## Which of the films with (101) faces that contain oxygen meets a target electron affinity

To find an electron affinity of 3.668 eV, within 0.080 eV, among 8 films with (101) faces that contain oxygen, we evaluate the candidates one at a time with LDA in CP2K. Earlier calculations give the mean nearest-neighbour distance of each candidate, as the table below lists.

| candidate | crystal structure | film | mean nearest-neighbour distance (Å) |
|---|---|---|---|
| TiO2(101) | – | 10 Å, O at the surface | 1.82 |
| ZrO2(101) | P4_2/nmc | 11.8 Å | 2.07 |
| Bi2SeO2(101) | I4/mmm | 11.1 Å | 2.35 |
| Ge3S2O4(101) | – | 7 Å, S at the surface | 1.93 |
| Ti2SO3(101) | – | 10 Å, S at the surface | 1.89 |
| GeO2(101) | – | 7 Å, O at the surface | 1.76 |
| Ti2SeO3(101) | – | 10 Å, Se at the surface | 1.92 |
| Ge3Se2O4(101) | – | 7 Å, Se at the surface | 1.95 |

The choice follows a trend from earlier results for films with (101) faces that contain oxygen: those with a larger mean nearest-neighbour distance mostly have a smaller electron affinity. A calculation for Ti2SeO3(101), the first candidate, yields 5.637 eV. Too high, so we pick a crystal with a larger mean nearest-neighbour distance. The choice is Bi2SeO2(101), at 2.35 Å, which gives 3.679 eV. This crystal fits the target of 3.668 eV, and the search concludes after two runs in total.